Which of these 11 crystals of space group Pm has a bulk modulus of 39.1 GPa, within 7.0 GPa? We'll check them one by one, using MACE-MPA-0+D3(BJ) in MACE. Each candidate has a known volume per atom from earlier calculations. They are listed below.

| candidate | volume per atom (Å³) |
|---|---|
| Bi2Sb6Te6SeS5 | 28.3 |
| Ba2C2S2IN2Cl | 26.0 |
| In4Te3S | 33.4 |
| Lu2AlGaIn2N6 | 11.4 |
| Zn2CdHgSe2S2 | 24.1 |
| Sb8TeSe5S6 | 26.2 |
| TiSi8SnC10 | 11.1 |
| BiSbTe2Se | 31.1 |
| Ga2In2Sb3As | 30.2 |
| GaIn5As2P4 | 25.8 |
| Zn5Hg3O8 | 14.1 |

Earlier results for crystals of space group Pm show a pattern. Those with a larger volume per atom mostly have a lower bulk modulus. We use that to pick the next candidate.

1. Let's begin with Lu2AlGaIn2N6. We get 205.5 GPa.
2. Above target. Next is BiSbTe2Se, whose volume per atom is larger, at 31.1 Å³. We get 34.1 GPa.

That is close enough to 39.1 GPa. We are done after two runs.